At what biaxial strain in the (10-10) plane does MgZn5Se6 (P3m1) get a volume per atom of 22.21 Å³, within 0.04 Å³? Calculations with LDA in VASP answer that. Keep in mind that calculations could only be done for -0.8, 0, +0.8 and +1.6 %.

A first run at 0 % yields 22.29 Å³.

So far the result is too high, and stretching a crystal usually gives it more volume. That points to -0.8 %, and running it gave 22.09 Å³. Neither -0.8 % nor 0 % gets within tolerance, although 22.21 Å³ lies between their results and no setting sits between them. Best of the two is 0 % with 22.29 Å³. Linear interpolation suggests the target corresponds to about -0.32 %.